# Films that contain platinum: crystal with a given maximum atomic spin moment

Question: which of the 9 films that contain platinum has a maximum atomic spin moment of 1.8 μB, within 0.1 μB? The maximum atomic spin moment is calculated with LDA in FLEUR, one candidate at a time. Structures: relaxed with PBE before these calculations.

Earlier calculations give the following values of density of states near the Fermi level for the candidates.

| candidate | crystal structure | film | DOS within 0.2 eV of the Fermi level (states/eV per atom) |
|---|---|---|---|
| TiCo2Pt(110) | – | 8 Å, Pt at the surface | 1.43 |
| Co2Pt5Mo3(100) | – | 11 Å, Co at the surface | 1.13 |
| Ni2Pt3(001) | – | 10 Å, Ni at the surface | 1.88 |
| Ni2CuPt(100) | – | 9 Å, Cu at the surface | 1.52 |
| Ni2PdPt(110) | Pmmm | 8.7 Å | 1.82 |
| Ni2PtRu(100) | – | 9 Å, Ru at the surface | 1.96 |
| NiPt(100) | – | 9 Å, Pt at the surface | 1.83 |
| Ni3CuPt2(110) | – | 12 Å, Cu at the surface | 1.66 |
| Fe3Pt(111) | Cu3Au type | 4.3 Å | 1.41 |

The choice is guided by earlier results for films that contain platinum, in which those with a higher density of states near the Fermi level mostly have a smaller maximum atomic spin moment.

First, Ni2Pt3(001). Result: 0.8 μB. Below the target, so the choice moves to a lower density of states near the Fermi level. TiCo2Pt(110) (1.43 states/eV per atom) gives 1.4 μB. The last two results, joined by a straight line, place the target near a density of states near the Fermi level of 1.13 states/eV per atom. Co2Pt5Mo3(100), with 1.13 states/eV per atom, comes nearest and gives 1.7 μB. Co2Pt5Mo3(100) meets the target with 1.7 μB, after three runs.